This workflow searches for the biaxial strain in the (001) plane that brings the volume per atom of VP2O7 (P2_1/c) to 13.151 Å³ (tolerance 0.020 Å³). Each run is a PET-OMat-S calculation in UPET. The permitted settings are fixed at -2.4, -1.6, -0.8 and 0 %, and no other values can be requested.

A first calculation at 0 % returns 13.512 Å³. Because stretching a crystal usually gives it more volume and the current value is too high, the workflow selects -1.6 % as the next setting. It returns 13.164 Å³. With this value inside the tolerance, the workflow finishes.